The question was at which share of Br replaced by Cl the effective electron mass of K2PdBr4 (P4/mmm) reaches 0.77 mₑ, within 0.01 mₑ. I answered it with rSCAN calculations in Quantum ESPRESSO. Before these calculations, I relaxed the structures with PBEsol. Keep in mind that the calculations can only be done at 0, 25, 75 and 100 %.

First I tried 75 % and got 0.90 mₑ. Since the value was too high and a single run gives no direction, I tried 100 % next and got 1.00 mₑ.

The last two runs, joined by a straight line, point to roughly 42 %. I used 25 %, the closest available, and it gave 0.77 mₑ. With that, the target of 0.77 mₑ is met within the tolerance, and the search is done.